**Search over share of Si replaced by Ru for a given distance to the site's neighbours of Si2N2O (Cmc2_1)**

This section determines, by SevenNet-0 calculations in SevenNet 0.13.0, the share of Si replaced by Ru that brings the distance to the site's neighbours of Si2N2O (Cmc2_1) to 1.915 Å with a tolerance of 0.005 Å. The available runs are restricted to 0, 6.25, 12.5 and 25 %.

The first run, at 25 %, gives 1.939 Å. Next is 12.5 %, which gives 1.924 Å. It was chosen because the first run, at an extreme of the range, gave a value above the target, so only one side of the range was left to search. On a linear estimate from the two most recent runs, the target lies near 5.0 %. A run at 6.25 %, the nearest available setting, gives 1.912 Å. The target is reached to within tolerance, and the search ends.